For W4MoC5 (Cm), the pressure that gives a lattice parameter c of 9.76 Å, within 0.01 Å, is sought with r2SCAN calculations in VASP 6.6.1. Available settings for runs: 0, 5, 10 and 20 GPa, and none in between.

At 0 GPa, the result is 9.89 Å. Because pressure usually shortens the lattice parameters, a value that is too high points to 5 GPa. That setting gives 9.86 Å. The last two runs, joined by a straight line, point to about 21.7 GPa. 20 GPa is the closest available and gives 9.76 Å. This is within tolerance of the target, 9.76 Å, and the search ends after three runs.